To find out which biaxial strain in the (110) plane brought the volume per atom of SrF2 (fluorite) to 16.028 Å³ (within 0.030 Å³), I did a series of calculations in UPET 0.3.1 with PET-OMAD-S. The calculations could only be run at -1.5, -0.75, 0, +0.75 and +1.5 %.

At +1.5 %, the first result was 16.180 Å³.

With the result too high, I used the fact that stretching a crystal usually gives it more volume to pick the side of the next step. +0.75 % gave 16.040 Å³. The result was within the tolerance, which ended the search after two runs.